## Finding the pressure at which CrReS6 (P4/m) has the desired volume per atom

This search concerns CrReS6 (P4/m): which pressure brings its volume per atom to 18.38 Å³, within 0.10 Å³? Each run is a calculation with r2SCAN in the unnamed code. Calculations are possible at 0, 5, 10 and 20 GPa and at no other settings.

At 5 GPa, the first calculation yields 18.60 Å³. As pressure lowers the volume per atom, and the present result is too high, the setting 20 GPa lies on the appropriate side. Its run gives 17.02 Å³. The runs at 5 GPa and 20 GPa lie on either side of the target. The next run, at 10 GPa, gives 17.99 Å³. Since 5 GPa and 10 GPa are neighbours among the available settings and bracket the target of 18.38 Å³ without either meeting the tolerance, no suitable setting exists. The better of the pair is 5 GPa, which gives 18.60 Å³. A linear fit between the two results puts the crossing at about 6.8 GPa.